MgSiN2 (Pna2_1): the share of N replaced by Se required for a prescribed gap between filled and empty levels

For MgSiN2 (Pna2_1), we searched for the share of N replaced by Se yielding a gap between filled and empty levels of 1.5 eV within 0.1 eV, with each run calculated at the HSE06 level in the unnamed code. Runs can be carried out only at 0, 3.12, 6.25 and 12.5 %, with no intermediate settings.

A first calculation at 0 % gives a value of 5.6 eV. With the first run placed at one end of the range of settings and its result too high, all remaining candidates lie on a single side. Among them, 6.25 % comes next, and it gives 1.5 eV. The result lies close enough to 1.5 eV to fall within the tolerance, and no further runs are needed.